Find the strain along the line at right angles to a shortest lattice vector under uniaxial stress at which SnPbO2 (single layer) has an effective hole mass of 4.30 mₑ, within 0.01 mₑ. The runs use LDA in CP2K. The search is restricted to 0, +0.5, +1 and +2 %, since no other settings can be run.

We begin at +2 % and obtain 4.53 mₑ.

Since the first run sat at the end of the range and came out too high, the search can move in one direction only. Step: +1 %, giving 4.38 mₑ.

Drawing a straight line through the last two points puts the target near +0.47 %. We run the nearest setting, +0.5 %, and get 4.33 mₑ.

A straight line through the last two runs reaches the target at about +0.20 %. The nearest available setting is 0 %, which gives 4.30 mₑ.

This matches 4.30 mₑ within the tolerance, which ends the search.